The target is a minimum direct gap of 1.81 eV for GeSnO4 (Cmmm), within 0.01 eV. I varied the strain along [010] under uniaxial stress and calculated each setting with r2SCAN in VASP 6.6.1. The runs are limited to -1.5, -0.75, 0, +0.75 and +1.5 %.

Starting at 0 %, I got 1.73 eV. The value is below the target. With a single run the direction is unclear, so I tried −1.5 %. That gives 1.81 eV. That is close enough to the target of 1.81 eV, and I stopped there.